Tuning the lattice parameter b of ZrSi2PbO8 (Pmmm) through the pressure

Which pressure brings the lattice parameter b of ZrSi2PbO8 (Pmmm) to 6.4094 Å, within 0.0050 Å? PET-MAD-S 1.6 calculations in UPET give the answer. Settings are limited to 0, 2.5, 5, 7.5 and 10 GPa.

The search starts at 0 GPa, which gives 6.5153 Å. The current result is too high. This points to 5 GPa, because pressure usually shortens the lattice parameters, and the run at 5 GPa gives 6.4572 Å. Drawing a straight line through the last two results puts the target near 9.1 GPa. The closest available setting is 10 GPa, which gives 6.4063 Å. This meets the target of 6.4094 Å within tolerance, and no further runs are needed.